Choosing among crystals that contain molybdenum by volume per atom

In this exercise, the volume per atom of 9 crystals that contain molybdenum is calculated one candidate at a time, using MACE-MPA-0 in MACE 0.3.16, until one comes within 0.300 Å³ of 15.198 Å³.

Each candidate is listed below together with its mean atomic mass, which is known in advance.

| candidate | structure | mean atomic mass (u) |
|---|---|---|
| Ag4Mo | I4/m | 105.5 |
| AlWMo2N4 | Cm | 57.3 |
| Ru3Mo | P-6m2 | 99.8 |
| HfTi2MoO8 | Imm2 | 41.5 |
| CrMo3C2N2 | P-3m1 | 49.0 |
| TaW2Mo | P4/mmm | 161.1 |
| RuMoN2 | P4/mmm | 56.3 |
| WMo3N4 | Fmm2 | 66.0 |
| WMo | R-3m | 139.9 |

For crystals that contain molybdenum, previous calculations suggest that the mean atomic mass and the volume per atom tend to rise together. We choose the next candidate on that basis.

The first candidate is AlWMo2N4, whose volume per atom comes out at 11.928 Å³. This is too low, so the next candidate should have a higher mean atomic mass: Ru3Mo, with 99.8 u. It gives 14.337 Å³. The last two results, joined by a straight line, point to a mean atomic mass near 115.0 u. We therefore try Ag4Mo (105.5 u), the nearest remaining candidate, and obtain 17.457 Å³. Over three runs, no crystal matched. Taking the results and the search rule together, the mean atomic mass of the crystal sought ought to lie between 99.8 u and 105.5 u. No candidate left untried has a value in that range, so the search ends here. The best result was 14.337 Å³, for Ru3Mo.